In this exercise we search among 12 crystals that contain gallium for one whose volume per atom is 23.6 Å³ within 0.7 Å³. Each candidate is calculated in turn with PBE in VASP 6.6.1. Each candidate is listed below together with its mean atomic mass, which is known beforehand.

| candidate | structure | mean atomic mass (u) |
|---|---|---|
| GaSb3 | Im-3m | 109 |
| Ta2Ga | P6/mmm | 144 |
| Al5GaAs6 | Pm | 55 |
| Ga3Sb2As | P3m1 | 88 |
| Al2GaN3 | I-4m2 | 28 |
| GaN2 | P6/mmm | 33 |
| GaBiSe4 | Cmmm | 99 |
| Ga2Sb | Cmcm | 87 |
| GaSb4 | P4/mmm | 111 |
| Ga2Sb3 | R-3m | 101 |
| Al2GaP3 | P-6m2 | 36 |
| Ga4O3 | Pm-3m | 47 |

Among crystals that contain gallium, earlier results show that a higher mean atomic mass mostly goes with a larger volume per atom. This trend helps us decide which candidate to try next.

For Ga2Sb, our first candidate, the result is 24.8 Å³. The value lies above the target, so the next candidate should have a lower mean atomic mass. We take Al5GaAs6, with 55 u, and obtain 23.6 Å³. This crystal is therefore the one we were looking for.